Minimum direct gap of La3Al3N2O6 (Cm) as a function of strain along [001] under uniaxial stress

At what strain along [001] under uniaxial stress is the minimum direct gap of La3Al3N2O6 (Cm) equal to 2.464 eV, within 0.006 eV? PBEsol calculations in VASP give the answer. Calculations can be done at -2.4, -1.2, 0, +1.2 and +2.4 % and at no other setting.

A run at 0 % yields 2.498 eV. The result is too high, and a single run cannot tell which way to move. At -1.2 % it is 2.526 eV.

A straight line through the last two runs reaches the target at about +1.5 %. The nearest available setting is +1.2 %, which gives 2.468 eV. This meets the target of 2.464 eV within the tolerance, and the search ends after three runs.